For Bi4TeSe5 (C2/m), we search for the share of Se replaced by S that brings the lattice parameter b to 4.1379 Å, within 0.0050 Å. Each run uses PBE+D3(BJ) in VASP. The available runs use 0, 40, 60, 80 and 100 %, and nothing lies in between.

We start at 100 % and obtain 4.0830 Å. The search starts at the end of the available range, but the value there is too low. As a result, every remaining candidate lies on one side, and 60 % comes next. It yields 4.1221 Å. Drawing a straight line through the last two results, we expect the target at about 44 %. The closest setting we can use is 40 %, which yields 4.1405 Å. With this value inside the tolerance, no further run is needed.